At which biaxial strain in the (001) plane does the density of Ta3V3B8 (Cm) reach 9.965 g/cm³, within 0.020 g/cm³? Calculations with MACE-MPA-0 in MACE answer this. The available settings are limited to -3.6, -2.4, -1.2 and 0 %.

The first run, at 0 %, gives 9.691 g/cm³. So far the value was too low. The next setting, -2.4 %, lies on the side indicated by the fact that stretching a crystal usually lowers its density. Its result was 9.970 g/cm³. The value is close enough to the target, so no further run is needed. The search took two runs.